The aim is to find the biaxial strain in the (0001) plane that gives TiSiC2 (P6_3mc) a volume per atom of 11.308 Å³, within 0.020 Å³. This is worked out with a series of calculations using PBEsol in VASP. The choice is limited to the settings that can actually be calculated, namely -3, -2, -1 and 0 %.

A first calculation at 0 % yields 11.556 Å³. With the current value too high, we can use a simple physical fact. Stretching a crystal usually gives it more volume. Following this, the search moves to -1 % and obtains 11.442 Å³. The last two runs, joined by a straight line, reach the target at roughly -2.2 %. So the next run is at -2 %, the nearest setting available, giving 11.318 Å³. With this result inside the tolerance, the search is complete after three runs.

The table below lists every run described above, in the order in which they were made.

```
strain (%),volume per atom (Å³)
0,11.556
-1,11.442
-2,11.318
```